# Determination of the share of Ag replaced by Ni at which AlAg (R-3m) attains a prescribed lattice parameter c

For AlAg (R-3m), the share of Ag replaced by Ni is sought at which the lattice parameter c amounts to 11.75 Å, with a tolerance of 0.08 Å. Calculations with PBE in the unnamed plane-wave code serve to find it. The settings open to calculation are restricted to 0, 25, 50, 75 and 100 %.

A first calculation is made at 25 %, giving 13.09 Å. The result lies above the target, and one run does not indicate the direction of change. A second run is therefore made at 50 %, giving 12.57 Å. A linear estimate from the last two runs places the target at about 89 %. The run is therefore made at 100 %, the nearest available setting, and yields 11.73 Å. Since this falls within the tolerance, the search is complete, three runs having been made.